A search by bulk modulus among crystals that contain silicon

Which of 10 crystals that contain silicon has a bulk modulus of 170.07 GPa, within 6.00 GPa? We calculate the bulk modulus with MACE-MPA-0 in MACE 0.3.16, one candidate at a time.

Earlier calculations give the volume per atom of each candidate, as the following table lists.

```json
[
  {"candidate": "Mg4SiSnO8 (P3m1)", "volume per atom (Å³)": 11.75},
  {"candidate": "BaZrAl4Si4 (P2/m)", "volume per atom (Å³)": 20.88},
  {"candidate": "HfTiNi2Si4 (Pm)", "volume per atom (Å³)": 14.22},
  {"candidate": "NbCo6Si6 (P6/mmm)", "volume per atom (Å³)": 11.76},
  {"candidate": "Hf2SiSnO8 (Cmm2)", "volume per atom (Å³)": 11.37},
  {"candidate": "Ba2SiGeO6 (P2_1)", "volume per atom (Å³)": 17.31},
  {"candidate": "Ba6SiGeO10 (I-42m)", "volume per atom (Å³)": 17.86},
  {"candidate": "Nb3MoSi4 (Pm)", "volume per atom (Å³)": 15.07},
  {"candidate": "Si11GeSn2C2 (Cm)", "volume per atom (Å³)": 19.07},
  {"candidate": "Si2PbC3 (P3m1)", "volume per atom (Å³)": 13.05}
]
```

Earlier results for crystals that contain silicon show that those with a larger volume per atom mostly have a lower bulk modulus, and this guides the choice of the next candidate.

Starting with Ba2SiGeO6, we find a bulk modulus of 51.12 GPa. The value falls short, so the search moves to a smaller volume per atom. Hf2SiSnO8, at 11.37 Å³, returns 204.76 GPa. A straight line through the last two results puts the target at a volume per atom of about 12.71 Å³. Among the crystals left, Si2PbC3 comes nearest with 13.05 Å³, and it gives 192.74 GPa. Too high, so we pick a crystal with a larger volume per atom, namely HfTiNi2Si4 at 14.22 Å³. It yields 138.60 GPa. The search ends here without a match. The results so far, together with the rule that guides the search, place the wanted crystal at a volume per atom between 13.05 Å³ and 14.22 Å³, but none of the untried candidates falls in that range. The closest result is that of Si2PbC3, at 192.74 GPa.